Here we want to know what biaxial strain in the (001) plane brings the density of Fe2NiPt5 (I4/mmm) to 16.820 g/cm³, within a tolerance of 0.020 g/cm³. Each step is a calculation with HISS using the unnamed code. For this question, the allowed settings are -3.6, -2.4, -1.2 and 0 %. A run at any other setting is not possible.

Our first try is at 0 %, and it gives 16.509 g/cm³. So far the value is too low. Since stretching a crystal usually lowers its density, the next setting should lie on the side this points to, so we try -2.4 %. It gives 16.817 g/cm³. This result is close enough to the target of 16.820 g/cm³, and the search stops here after two runs.